From 13 crystals of space group Pm, a crystal with a density of states near the Fermi level of 0.17 states/eV per atom, within 0.02 states/eV per atom, was sought. Each candidate was calculated individually with PBE in GPAW.

Previously calculated values of the mean nearest-neighbour distance for the candidates are summarised below.

| candidate | mean nearest-neighbour distance (Å) |
|---|---|
| Ni2PtRuSi4 | 2.362 |
| Ni3RuSi2Ge2 | 2.351 |
| Pt2Ir2Si3Ge | 2.429 |
| In2CuAg3Sn2 | 2.811 |
| Pt5IrSiGe2 | 2.463 |
| ScNbVMo | 2.713 |
| ZrTi2MoSi4 | 2.508 |
| Mg3In3Si2 | 2.772 |
| NiPt3Si4 | 2.394 |
| Ni3PtGe4 | 2.393 |
| TaNbMo2As4 | 2.553 |
| ZrNb3Si4 | 2.537 |
| AgB3P3 | 1.849 |

The choice was guided by earlier results for crystals of space group Pm, in which a larger mean nearest-neighbour distance mostly went with a higher density of states near the Fermi level.

1. Starting with NiPt3Si4, we obtained 0.28 states/eV per atom.
2. As the last result was too high, the search moved to a smaller mean nearest-neighbour distance and took Ni3RuSi2Ge2 (2.351 Å), giving 0.26 states/eV per atom.
3. The next candidate, AgB3P3, was chosen for its smaller mean nearest-neighbour distance of 1.849 Å, because the previous value was too high. It gave 0.18 states/eV per atom.

This value agreed with the target of 0.17 states/eV per atom within the tolerance, and the crystal was taken as the one sought.